### Selecting from crystals of space group Pm by mean nearest-neighbour distance

Here we search 12 crystals of space group Pm for a mean nearest-neighbour distance of 2.311 Å within 0.030 Å. We run PBEsol calculations in VASP 6.6.1, one candidate after the other.

We do know one thing in advance: the mean atomic mass of each candidate, listed below.

```
candidate     mean atomic mass (u)
Si4SnC3                      33.39
Co2NiIrSi4                   60.14
TaW3Mo2B2P2                 100.79
Al3Ga2InP6                   43.42
CoNi2IrSi4                   60.11
Cs4Pb4BrCl11                 91.51
Bi4IBr3O4                   105.54
TiWSi2                       71.97
ZnBe3SeO3                    27.42
Cd4AsPCl2                    78.30
Al4C2SO                      22.50
Zr4HfAlN6                    54.53
```

Among crystals of space group Pm, a higher mean atomic mass has mostly gone with a larger mean nearest-neighbour distance in earlier results. This tells us where to look first.

1. For Si4SnC3, our first candidate, the calculation gives 1.868 Å.
2. We fell short, so next comes TiWSi2, whose mean atomic mass of 71.97 u is higher. Its result is 2.507 Å.
3. A linear estimate from the last two results points to a mean atomic mass near 60.14 u. The closest remaining candidate is Co2NiIrSi4 (60.14 u), which gives 2.283 Å.

The calculation for Co2NiIrSi4 gives 2.283 Å, which meets the target. In all, the search took three runs.